## In-plane stress of SrNb2PbO6 (P4/mmm) versus biaxial strain in the (001) plane: search for a target value

Runs with PBE in VASP determine at which biaxial strain in the (001) plane the in-plane stress of SrNb2PbO6 (P4/mmm) comes to −4.120 GPa, within 0.900 GPa. Results can be obtained for -2.4, -1.2, +1.2 and +2.4 %, but not for intermediate or other settings.

A first run at +1.2 % gives 3.896 GPa.
The value so far is too high. Since more stretching needs more tensile stress, the next setting is −1.2 %, which gives −4.499 GPa.
The result is within tolerance, which ends the search after two runs.